# Screening films with (010) faces by ionisation energy

The aim is to find, among 12 films with (010) faces, a crystal whose ionisation energy comes to 5.0 eV within 0.1 eV. The ionisation energy of one candidate at a time is calculated with revPBE in GPAW. The crystal structures used here had already been relaxed with PBEsol before these calculations were run. Earlier calculations give the band gap of each candidate, and these values are listed in the following table.

```
candidate        crystal structure    film  band gap (eV)
Al2SiGeO7(010)                  Cm  11.8 Å          3.069
Na2CdSnSe4(010)               C2/m   9.9 Å          0.536
Al3SbAsP(010)                   Cm   6.1 Å          0.187
Si2GeN4(010)                P2_1/m   7.4 Å          1.127
Ga2InP3(010)                  Imm2  17.7 Å          0.939
MgZn2O3(010)                  Imm2  19.4 Å          1.632
Li2PdO2(010)                  Immm   7.6 Å          1.051
Al3Ga2AsP4(010)                 Cm   5.8 Å          0.428
Li2AgCl3(010)                 Immm  10.5 Å          3.168
TiGeO4(010)                   Cmmm  12.9 Å          1.433
Sc2GaN3(010)                  Immm   6.7 Å          0.980
Ga5As3P2(010)                   Cm   7.9 Å          1.152
```

In earlier results for films with (010) faces, a higher ionisation energy mostly appears together with a larger band gap, and the search used this relation to decide which candidates to calculate.

The search starts with Al2SiGeO7(010), whose ionisation energy comes out at 7.0 eV. That result is too high, so the next candidate is a crystal with a smaller band gap: TiGeO4(010), whose band gap is 1.433 eV. It gives 7.6 eV. Contrary to the rule of thumb, TiGeO4(010) took the value further from the target. The band gap evidently does not decide the outcome by itself, and the search goes on. Since the value lies above the target, the search moves to a smaller band gap and takes Al3SbAsP(010) (0.187 eV), which yields 5.1 eV. With this the search ended, since this crystal meets the target of 5.0 eV, after three runs in total.